The question to be answered is at which biaxial strain in the (001) plane the volume per atom of Na2MoO4 (spinel) reaches 14.49 Å³, within 0.03 Å³. It is answered by calculations with CHGNet 0.3.0 in the chgnet package. Calculations can be carried out at the following settings only: -1, 0, +1 and +2 %.

A first run is made at 0 %, and a value of 14.11 Å³ is obtained.

It is known that stretching a crystal usually gives it more volume. With the current value too low, the setting is therefore moved to +2 %, and 14.50 Å³ is obtained. This is within the tolerance, and the search is ended.